### Crystals that contain thallium: selection by minimum direct gap

For 10 crystals that contain thallium, the question is which one reaches a minimum direct gap of 2.3 eV within 0.1 eV. One candidate after another is calculated with G0W0@PBEsol, using VASP. Before these calculations, all structures had been relaxed using PBEsol.

The mean atomic mass is already known for every candidate and is listed below.

```
candidate          mean atomic mass (u)
Tl3SbTe3 (R3m)                   159.67
TlCl (rock salt)                 119.91
ScTlS2 (P6_3/mmc)                 78.36
TlBiS2 (R-3m)                    119.37
Tl3AsSe3 (R3m)                   132.14
Tl2Ge2I3Br3 (Cm)                 117.44
YTlSe2 (R-3m)                    112.81
Tl3AsSe2S (Cm)                   125.44
Tl3SbS3 (R3m)                    118.73
NaTlGeF6 (F-43m)                  46.00
```

For crystals that contain thallium, earlier results indicate that the minimum direct gap is mostly smaller where the mean atomic mass is higher. This trend guides the choice.

As a starting point, Tl3SbTe3 is calculated, giving a minimum direct gap of 0.5 eV. Since the result falls short of the target, the next candidate is Tl3AsSe3, with a lower mean atomic mass of 132.14 u. Its result is 0.7 eV. A lower mean atomic mass is needed after this low result, and YTlSe2, at 112.81 u, is calculated next, giving 2.6 eV. From a straight line through the two latest points, a mean atomic mass of about 115.86 u is expected to meet the target. Next comes Tl2Ge2I3Br3, whose mean atomic mass of 117.44 u is the closest available, with a result of 0.9 eV. The search ended without a match. Based on the results gathered and the rule that guided the search, the wanted crystal was expected to have a mean atomic mass between 112.81 u and 117.44 u, yet none of the untried candidates fell within that range. The closest result was that of YTlSe2, at 2.6 eV.